Search over thickness of a film with (001) faces for a target electron affinity in HfO2 (I4_1/amd)

The aim here is to find the thickness of a film with (001) faces at which the electron affinity of HfO2 (I4_1/amd) reaches 2.33 eV within 0.02 eV, using PW91 calculations in VASP. The crystal structures used here had been relaxed beforehand with PBE. Runs are available at 5.3, 7.9, 10.6 and 13.2 Å and at no other settings, which means the setting in question can only be one of these.

A first calculation at 5.3 Å yields 2.15 eV. The first run sat at one end of the available settings, and its value came out too low. That left settings on one side only, so the search moved to 10.6 Å, which gave 2.43 eV. With the target enclosed by the runs at 5.3 Å and 10.6 Å, the calculation is repeated at 7.9 Å, in between, yielding 2.32 eV. This lies within the tolerance, so the search ends here after three runs.

Taken together, the runs described above are summarized below in the order of their execution.

```
thickness (Å)  electron affinity (eV)
5.3                              2.15
10.6                             2.43
7.9                              2.32
```